### Density of crystals that contain carbon and selection of a candidate

The aim is to identify which of 13 crystals that contain carbon has a density of 10.6 g/cm³, within 0.4 g/cm³. The density is calculated for one candidate at a time with PET-MAD-S 1.6 in UPET 0.3.1.

The table below lists the candidates together with their mean atomic mass, which is available beforehand.

| candidate | structure | mean atomic mass (u) |
|---|---|---|
| TiZnSeC | Pmm2 | 51.1 |
| Al5C3N | P6_3mc | 20.5 |
| ZrNbC2 | R-3m | 52.0 |
| Ta3WC4 | C2/c | 96.8 |
| ZrHf2CN | R3m | 94.8 |
| Li2BC2 | I4/mmm | 9.7 |
| CrCS | Pmn2_1 | 32.0 |
| Si8GeSnC10 | R3m | 26.8 |
| Sr6CSN2 | P4/mmm | 59.8 |
| Li2Mg2CS | P4mm | 17.8 |
| Ti7NbC4 | R3m | 39.7 |
| ZrSi4C5 | Imm2 | 26.4 |
| HfTi4CN4 | R3m | 43.8 |

For crystals that contain carbon, earlier results indicate that the density is mostly higher where the mean atomic mass is higher. The candidates are chosen on this basis. Li2BC2 was calculated first and yielded 1.6 g/cm³. To bring the value up, the next pick had a higher mean atomic mass. It was Sr6CSN2, whose mean atomic mass was 59.8 u, and the result was 4.0 g/cm³. Being below the target, the result points to a higher mean atomic mass. For Ta3WC4 (mean atomic mass 96.8 u), the calculation gave 14.7 g/cm³. As the last result is too high, ZrHf2CN, with a lower mean atomic mass (94.8 u), was calculated next and gave 10.7 g/cm³. The target of 10.6 g/cm³ is thereby met within the tolerance, and this crystal is identified as the one sought.